The maximum zone-centre phonon frequency without LO shift of ZrHfN2 (P4/mmm) and the biaxial strain in the (001) plane needed to hit the target

My goal was a maximum zone-centre phonon frequency without LO shift of 536 cm⁻¹ for ZrHfN2 (P4/mmm), within 4 cm⁻¹, by adjusting the biaxial strain in the (001) plane. I did the calculations in Quantum ESPRESSO at the PBEsol level. Any run I do has to be at one of -3, -2, -1 and 0 %, as no other settings are possible.

The first calculation was at 0 %. It came out at 524 cm⁻¹. The value from my first run was too low, and that run had used the last setting available in that direction. That left one side only, so I tried −1 % and got 544 cm⁻¹. I ended without a setting that works. −1 % and 0 % are adjacent settings whose results bracket 536 cm⁻¹, yet both miss the tolerance. −1 % comes closest at 544 cm⁻¹, and interpolating linearly puts the target near −0.6 %.